Biaxial strain in the (0001) plane required for a target band gap in InSe (P6_3/mmc)

This record addresses the following question: at which biaxial strain in the (0001) plane does the band gap of InSe (P6_3/mmc) reach 0.5 eV, within 0.1 eV? The answer is determined by calculations with LDA in the unnamed code. The search is restricted to the computed settings, namely -4.5, -3, -1.5 and 0 %.

A first calculation at 0 % gives 0.3 eV. A value that is too low at the outermost setting leaves only one direction open. This was the outcome of the first run, and the search continued with -3 %, which gave 0.8 eV.

A straight line through the last two runs reaches the target at about -1.2 %. The nearest available setting is -1.5 %, which gives 0.6 eV. With this result the target of 0.5 eV is met within the tolerance, and the search ends.

The runs described above are listed in the table below in the order in which they were carried out.

| strain (%) | band gap (eV) |
|---|---|
| 0 | 0.3 |
| -3 | 0.8 |
| -1.5 | 0.6 |